The task was to set the pressure so that LiF (rock salt) had a maximum zone-centre phonon frequency without LO shift of 379.60 cm⁻¹, within 3.00 cm⁻¹. Calculations with PET-OMAD-S in UPET answered it. We could run the calculations at 0, 5, 10, 15 and 20 GPa and at no other settings.

The search began at 10 GPa, which gave 371.33 cm⁻¹. The value lay below the target. One run could not tell us which way to move. At 20 GPa, we got 429.42 cm⁻¹. One result at 10 GPa was on one side and one at 20 GPa on the other. We ran at 15 GPa, between them, and got 378.42 cm⁻¹. The target was 379.60 cm⁻¹, and this result fell within the tolerance. The search ended. Interpolating between the runs, exactly 379.60 cm⁻¹ would have been reached at about 15.12 GPa.